Searching crystals of the NiAs type for a chosen minimum optical phonon frequency

Among 13 crystals of the NiAs type, we search for one whose minimum optical phonon frequency equals 100 cm⁻¹ to within 5 cm⁻¹. Each candidate is calculated in turn with PBEsol in VASP 6.6.1. Earlier calculations provide the mean nearest-neighbour distance for all of the candidates, summarised in the table that follows.

```
candidate  mean nearest-neighbour distance (Å)
RhB                                     2.1155
CaTe                                    3.1643
MoP                                     2.4424
LiAu                                    2.6410
VAs                                     2.4738
AlRh                                    2.5593
AlAg                                    2.7698
BaO                                     2.7108
NbTe                                    2.7650
CoRu                                    2.5348
CdSe                                    2.8320
NbS                                     2.4991
CdS                                     2.7185
```

The choice of candidates is guided by earlier results for crystals of the NiAs type, in which a larger mean nearest-neighbour distance usually came with a lower minimum optical phonon frequency. We begin with AlAg, for which the calculation gives 54 cm⁻¹. That falls short of the target, which points to a smaller mean nearest-neighbour distance. The next candidate is AlRh (2.5593 Å), and it yields 99 cm⁻¹. That crystal meets the target within the tolerance, so the search concludes here, having taken two runs.